The question here is at which biaxial strain in the (001) plane the strain normal to the plane of ScTi3N4 (Pm-3m) reaches −0.819 %, within 0.080 %, and we answer it with PBE calculations in VASP. Now, runs can be done at -2, -1, +1 and +2 %, but not at any other setting.

The first run is at −1 %, and it comes out at 0.418 %.

What we have so far is too high. Physics helps here: a crystal that is stretched in a plane usually gets thinner across it. Following that, the next setting is +2 %, and it gives −0.777 %. That is within the tolerance of the target, so the search stops here.